Finding the biaxial strain in the (001) plane that gives GaN (zinc blende) the wanted minimum direct gap

This entry searches for the biaxial strain in the (001) plane at which the minimum direct gap of GaN (zinc blende) is 1.764 eV, allowing 0.020 eV. LDA (VWN) calculations in FLEUR MaX-R8.1 supply the values. The structures used here come from earlier relaxations with PBEsol. The setup allows runs at 0, +1, +2 and +3 %, with no settings in between or beyond these.

The first run, at +1 %, gives 1.655 eV. The value is too low, but one point does not show the direction. I try +3 % next, which gives 1.429 eV.

A straight line through the last two runs reaches the target at about 0.0 %. The nearest available setting is 0 %, which gives 1.777 eV. This lies within the tolerance of the target, so the search ends here.